## Search over biaxial strain in the (001) plane for the target density of NiPtGe2 (P2_1/m)

Runs with PET-OMat-S in UPET determine at which biaxial strain in the (001) plane the density of NiPtGe2 (P2_1/m) equals 10.835 g/cm³, within 0.007 g/cm³. The search is limited to the settings -1, -0.5, 0, +0.5 and +1 %.

The first run, at 0 %, gives 10.802 g/cm³. Because stretching a crystal usually lowers its density, a result that is too low points to −1 % as the next setting. That run gives 10.874 g/cm³.

A straight line through the two latest results meets the target near −0.46 %, so the next run uses −0.5 % and returns 10.839 g/cm³. That is within the tolerance, which ends the search after three runs.